A hunt through crystals of three elements for a given band gap

Candidate by candidate, r2SCAN calculations in GPAW test 10 crystals of three elements for a band gap within 0.100 eV of 3.118 eV. All calculations start from crystal structures that PBE has already relaxed. The following table gives the known mean atomic mass of each candidate.

```
candidate  structure  mean atomic mass (u)
ZnGeN2        P2_1/c                    42
GeSnN2          Ima2                    55
Ga3AlN4           Cm                    37
LiBiSe2         R-3m                    93
Sn3Te2S        P-3m1                   107
YVO4          I4_1/a                    34
Ti2GeC      P6_3/mmc                    45
CaZnF4        I4_1/a                    30
Al2RhIr       P4/mmm                    87
NiPdBi2        P-3m1                   146
```

For crystals of three elements, earlier results link the two properties in opposite directions: where the mean atomic mass is higher, the band gap is mostly smaller. That pattern steers the search.

For LiBiSe2, the first candidate, the calculation returns 1.322 eV.

The result falls short. The next candidate, GeSnN2, has a lower mean atomic mass of 55 u and yields 0.974 eV.

GeSnN2 goes the wrong way, which shows that the mean atomic mass alone does not decide the outcome. We carry on. Since the value lies below the target, we choose YVO4 for its lower mean atomic mass, 34 u. Its result is 3.055 eV.

This crystal fits the target, and the search finishes after three runs.